Calculations with PBE in VASP were used to establish the strain along [110] under uniaxial stress at which YInN2 (P4/nmm) attained a uniaxial stress of 1.756 GPa, with a tolerance of 0.300 GPa. The grid of settings comprised -1.6, -0.8, +0.8 and +1.6 % only.

A first calculation was made at -0.8 % and gave -1.720 GPa. The result was too low. It is known that more stretching needs more tensile stress. The search therefore moved to +0.8 %, and this run gave 1.564 GPa. This agreed with the target of 1.756 GPa within the tolerance, and no more runs were needed after two runs.